# Which of the crystals that contain nitrogen comes closest to the wanted elastic constant C33

The goal is a crystal with an elastic constant C33 of 94.0 GPa, within 10.0 GPa, from among 11 crystals that contain nitrogen. Each candidate is computed separately using MACE-MPA-0 in MACE 0.3.16.

The volume per atom of each candidate is known from earlier calculations and is listed below.

```
candidate	structure	volume per atom (Å³)
HfNbMo2N4	P4/mmm	11.1
YAlAsN	P3m1	20.7
HfMoCN	P-6	11.9
HfRuN	P3m1	13.3
Sc3In2N5	R3m	15.3
Sc2Al3InN6	P3m1	12.7
Ta5W5N12	P321	10.8
Mg4Si3SnN8	P3m1	12.0
MoSiN2	R-3m	9.3
ZrTaN2	P-6	12.3
Cr2N	P-31m	9.3
```

For crystals that contain nitrogen, earlier results indicate that the elastic constant C33 is mostly lower where the volume per atom is larger. This serves as a guide.

Cr2N is calculated first and gives an elastic constant C33 of 400.1 GPa. A value above the target calls for a larger volume per atom. The choice is Sc3In2N5, whose volume per atom is 15.3 Å³, and its result is 182.8 GPa. This is too high, so a crystal with a larger volume per atom is next: YAlAsN, with 20.7 Å³. It gives 95.7 GPa. This is the crystal sought. The search ends after three runs.